### Adjustment of biaxial strain in the (0001) plane to reach a prescribed in-plane stress for Ta4Nb3C7 (R-3m)

Sought is the biaxial strain in the (0001) plane at which Ta4Nb3C7 (R-3m) has an in-plane stress of -12.16 GPa, within 1.00 GPa. Calculations with PET-MAD-S 1.6 in UPET are used. Results can be obtained at -3, -1.5, +1.5 and +3 % and at no intermediate or additional settings.

A first run is made at +3 %, giving 11.33 GPa. It is known that more stretching needs more tensile stress. With the current value too high, +1.5 % was therefore chosen next, and 5.13 GPa was obtained. A straight line through the last two runs reaches the target at about -2.7 %. The nearest available setting is -3 %, which gives -12.14 GPa. This is within the tolerance, and the search ends.